The task is to locate the pressure for which the lattice parameter a of Al4GaAsP4 (R3m) equals 3.8352 Å, with a tolerance of 0.0050 Å. All runs use LDA in CP2K. Runs can be carried out at 0, 2, 4, 6 and 8 GPa, and at no other settings.

Starting at 0 GPa, the calculation returns 3.8636 Å.
It is known that pressure usually shortens the lattice parameters. With the current value too high, the search therefore continues at 2 GPa, where the result is 3.8350 Å.
The result is close enough to the target value of 3.8352 Å, so the search ends after two runs.